**Screening crystals that contain barium for a target mean nearest-neighbour distance**

Using PBE in SIESTA 5.4.2, I calculate the mean nearest-neighbour distance of 9 crystals that contain barium one at a time until one reaches 2.1293 Å within 0.0090 Å.

Below, each candidate is listed with its mean atomic mass, which I already have.

| candidate | structure | mean atomic mass (u) |
|---|---|---|
| Ba2ZrHfO6 | P4/mmm | 64.0 |
| Ba3ZrTi2O9 | Cmm2 | 49.5 |
| BaV2Cu3H2O10 | C2/m | 32.9 |
| Ba3TaNbO8 | R3m | 62.6 |
| BaSrHf2O6 | P4/mmm | 67.8 |
| BaNi2SiGe | I4mm | 71.1 |
| BaSrZr2O6 | Amm2 | 50.3 |
| Ba2FeSnO6 | Cmmm | 54.5 |
| BaSnF6 | R-3 | 46.3 |

I choose the next candidate using a trend seen earlier for crystals that contain barium: where the mean atomic mass is higher, the mean nearest-neighbour distance is mostly larger as well.

My first run is for BaSrZr2O6, and the result is 2.2566 Å.

Above the target. A crystal with a lower mean atomic mass comes next, BaSnF6 with 46.3 u, giving 2.1328 Å.

The result lies within the tolerance, so this crystal is the one sought.